Out of 12 crystals of two elements, one with a mean nearest-neighbour distance of 1.8767 Å is sought, within 0.0500 Å. Each candidate is calculated in turn with optB88-vdW in VASP.

The candidates and their known mean atomic masses are as follows.

| candidate | structure | mean atomic mass (u) |
|---|---|---|
| TaMo | Cmmm | 138.45 |
| MnRh | CsCl type | 78.92 |
| In3Rh | Cu3Au type | 111.84 |
| GaIr | CsCl type | 130.97 |
| SiC | P3m1 | 20.05 |
| VFe | CsCl type | 53.39 |
| InN | rock salt | 64.41 |
| YGa3 | Cu3Au type | 74.52 |
| FeRh | CsCl type | 79.38 |
| HfSi | Cmmm | 103.29 |
| HfSe2 | P6_3/mmc | 112.14 |
| Ga2O3 | C2/m | 37.49 |

Among crystals of two elements, a higher mean atomic mass mostly goes with a larger mean nearest-neighbour distance, according to earlier results. The search uses this as a guide.

For a start, MnRh is taken. Its mean nearest-neighbour distance is 2.6189 Å. The value lies above the target, so the next candidate needs a lower mean atomic mass. Ga2O3, with 37.49 u, gives 1.8838 Å. That matches the target of 1.8767 Å, so this is the crystal sought. The search stops here.